For HfSe2 (CdI2 type), the shear strain between [11-20] and [1-100] is sought at which the band gap comes to 0.277 eV, with a tolerance of 0.008 eV. The runs are rev-vdW-DF2 calculations performed in Quantum ESPRESSO 7.5. The set of settings at which runs are possible is limited to 0, +1.12, +2.25 and +3.38 %.

The initial run is made at 0 % and yields 0.381 eV. The search began at an extreme of the available settings. The value obtained there was too high, which leaves only settings on one side. Of these, +2.25 % is taken next and gives 0.276 eV. The result is within the tolerance, so the search is complete after two runs. If the runs are interpolated, exactly 0.277 eV is reached at roughly +2.23 %.